Which biaxial strain in the (100) plane gives Fe2CoNi (P2/m) a volume per atom of 11.280 Å³? The tolerance is 0.020 Å³. Runs with PBE in VASP settle this. Runs are available only at the following settings: -2.4, -1.6, -0.8 and 0 %.

At 0 % the result is 11.411 Å³. The value so far is too high. It is known that stretching a crystal usually gives it more volume. The next setting is chosen on the side this points to. That setting is -1.6 %. It gives 11.152 Å³. A linear estimate from the last two runs puts the target near -0.81 %. The run is made at -0.8 %, the closest setting. The result is 11.280 Å³. This is close enough to the target. No further runs are needed.